# Finding the biaxial strain in the plane normal to [001] that gives BeS (zinc blende) the shortest interatomic distance I want

Which biaxial strain in the plane normal to [001] brings the shortest interatomic distance of BeS (zinc blende) to 2.091 Å, within 0.001 Å, can be answered with r2SCAN calculations in the unnamed plane-wave code, and that is what was done here. We can run the calculation at -3, -2.5, -2, -1.5, -1, -0.5 and 0 % and at no other setting.

The first run, at -1 %, gives 2.100 Å. Because stretching a crystal usually moves its atoms apart, a result that is too high points toward -2.5 %. Running that setting gives 2.087 Å. Drawing a straight line through the two most recent points puts the target near -2.04 %, so the next run is at -2 %, the closest setting available, and it yields 2.091 Å. So -2 % is the answer, giving 2.091 Å, and the search needed three runs.